To find a crystal among 10 crystals of space group Pmmm whose mean nearest-neighbour distance is 2.6135 Å, within 0.0300 Å, we run PBEsol calculations in VASP for one candidate at a time. Below we list the mean atomic mass of all candidates, which is already known.

| candidate | mean atomic mass (u) |
|---|---|
| MoTe3O12 | 41.9 |
| CdHg2SnS4 | 95.1 |
| Na3InS2 | 41.3 |
| Mg3ZnO4 | 25.3 |
| TaCoNiIr | 122.7 |
| PdPt3 | 172.9 |
| Al5Ru | 39.3 |
| ScVGa2 | 58.8 |
| MnCoNi5Au | 75.5 |
| Ag3Pt3Si2 | 120.6 |

In earlier results for crystals of space group Pmmm, the mean atomic mass and the mean nearest-neighbour distance mostly rise together, those with a higher mean atomic mass having a larger mean nearest-neighbour distance. We follow this trend in choosing.

1. The first candidate is MoTe3O12, and its mean nearest-neighbour distance comes out as 1.8919 Å.
2. This is too low, so we turn to a crystal with a higher mean atomic mass: PdPt3, with 172.9 u. It gives 2.7556 Å.
3. Being above the target, this points to a lower mean atomic mass, so we try TaCoNiIr at 122.7 u. It yields 2.6031 Å.

This is the crystal that was sought, so the search ends here.